The question is this. At which pressure does the density of ZrNCl (R-3m) reach 4.888 g/cm³, within 0.020 g/cm³? We answer it with calculations using vdW-DF-cx in SIESTA. Only a fixed set of settings can be run: 0, 1.5, 3 and 4.5 GPa.

The first run, at 0 GPa, gives 4.550 g/cm³.

Here the result is too low. Since pressure raises the density, we can tell where to look rather than guess. The next run uses 3 GPa, and it yields 4.795 g/cm³.

Drawing a straight line through the last two results, we expect the target near 4.1 GPa. We run at 4.5 GPa, the closest setting available, and obtain 4.875 g/cm³.

That is close enough to 4.888 g/cm³, and we can stop here.

Here are all the runs from this text, set out in order. The first row is the first run made.

```
pressure (GPa)  density (g/cm³)
0                         4.550
3                         4.795
4.5                       4.875
```